Using MACE-MPA-0 in MACE, we determine the pressure at which SnPbB12 (P4/mmm) attains a lattice parameter a of 4.14 Å, to within 0.01 Å. We compute this quantity only at 0, 3, 6 and 12 GPa.

At 0 GPa, the calculation yields 4.18 Å. With the current value too high, we turn to 6 GPa, because pressure usually shortens the lattice parameters. This run yields 4.13 Å. This run satisfies the tolerance and completes the search. Between the runs, an interpolation gives exactly 4.14 Å at roughly 4.80 GPa.